From a set of 11 films with (110) faces that contain platinum, a crystal with a work function of 4.888 eV (tolerance 0.060 eV) is sought. The calculations are carried out with PBEsol in VASP 6.6.1, for one candidate at a time. The following table lists the mean nearest-neighbour distance of the candidates, taken from previous calculations.

| candidate | crystal structure | film | mean nearest-neighbour distance (Å) |
|---|---|---|---|
| PdPtS2(110) | Pmm2 | 6.0 Å | 2.25 |
| FeNi2Pt(110) | Imma | 4.2 Å | 2.45 |
| Al2NiPt(110) | P4/mmm | 10.5 Å | 2.49 |
| LiCdPtSn(110) | F-43m | 6.9 Å | 2.78 |
| Ga2NiPt(110) | P4/mmm | 6.4 Å | 2.51 |
| LiMg2Pt(110) | Heusler | 6.8 Å | 2.69 |
| Ni4PdPt(110) | – | 8 Å, Pd at the surface | 2.41 |
| Fe3CoNiPt(110) | P4mm | 7.5 Å | 2.41 |
| Zr4CuAgPt2(110) | – | 9 Å, Ag at the surface | 2.77 |
| AlAuPt2(110) | – | 8 Å, Al at the surface | 2.67 |
| MnCoNiPt(110) | Pmm2 | 8.5 Å | 2.46 |

The search is guided by earlier results for films with (110) faces that contain platinum: in these, a larger mean nearest-neighbour distance is mostly accompanied by a smaller work function.

1. Zr4CuAgPt2(110) is taken as the starting candidate, and its work function is found to be 3.848 eV.
2. With the value too low, FeNi2Pt(110) is chosen next for its smaller mean nearest-neighbour distance of 2.45 Å. The calculation returns 5.247 eV.
3. The straight line defined by the last two results meets the target at a mean nearest-neighbour distance of approximately 2.53 Å. The next calculation is therefore for Ga2NiPt(110), whose mean nearest-neighbour distance of 2.51 Å is the closest available, and it gives 4.780 eV.
4. A linear estimate from the two most recent results places the target near a mean nearest-neighbour distance of 2.50 Å. The closest remaining candidate is Al2NiPt(110) (2.49 Å), which yields 4.855 eV.

This crystal therefore meets the target of 4.888 eV within the tolerance and is the one sought.